Calculations with r2SCAN+D3(BJ) in VASP 6.6.1 are made one candidate at a time to find which of 12 films with (11-20) faces has an ionisation energy of 5.87 eV, within 0.03 eV. The calculations used structures previously relaxed with r2SCAN. Earlier calculations give the following values of band gap for the candidates.

```
candidate,crystal structure,film,band gap (eV)
AlInSbP(11-20),R3m,4.3 Å,1.958
MgGeN2(11-20),R3m,8.0 Å,1.048
CsSbF6(11-20),R-3,11.3 Å,6.221
GaInSbP(11-20),P3m1,4.2 Å,1.621
ZnHgSeS(11-20),R3m,8.1 Å,1.549
Hg2TeS(11-20),R3m,8.8 Å,0.995
Li2HCl(11-20),R-3m,15.0 Å,4.320
BaSrO2(11-20),P-6m2,9.1 Å,1.309
AlGaSbAs(11-20),R3m,6.3 Å,0.358
Zn2TeSe(11-20),P3m1,6.3 Å,2.570
InBSb2(11-20),P3m1,4.0 Å,0.904
Ga3In2As4P(11-20),R3m,8.2 Å,1.410
```

In earlier results for films with (11-20) faces, the ionisation energy is mostly higher when the band gap is larger. This relation is used to select the next candidate. The first candidate is InBSb2(11-20), with a calculated ionisation energy of 5.12 eV. This is below the target, so the next candidate has a larger band gap: GaInSbP(11-20), with a band gap of 1.621 eV. It gives 5.44 eV. The linear estimate from the last two results is a band gap of about 2.584 eV. Zn2TeSe(11-20), with 2.570 eV, is the nearest remaining candidate. Its result is 5.89 eV. Zn2TeSe(11-20) meets the target with 5.89 eV, after three runs.